**Finding the share of Te replaced by P at which LaTe (rock salt) reaches the wanted volume per atom**

Using PBEsol in VASP 6.6.1, we search for the share of Te replaced by P at which the volume per atom of LaTe (rock salt) equals 31.72 Å³ within 0.30 Å³. At present, runs can be done only at 0, 25, 50, 75 and 100 %.

The first run, at 25 %, gives 31.19 Å³. This falls short of the target. To learn the direction, we run at 75 % and get 28.21 Å³.

The last step moved away from the target. At 0 %, on the other side, the result is 32.61 Å³. The target of 31.72 Å³ lies between the results for 0 % and 25 %, which are neighbouring settings, but neither result is within tolerance. The closest is 25 %, with 31.19 Å³. A straight line between the two results reaches the target at about 16 %.

The runs described above are collected below in the order they were carried out.

| share replaced (%) | volume per atom (Å³) |
|---|---|
| 25 | 31.19 |
| 75 | 28.21 |
| 0 | 32.61 |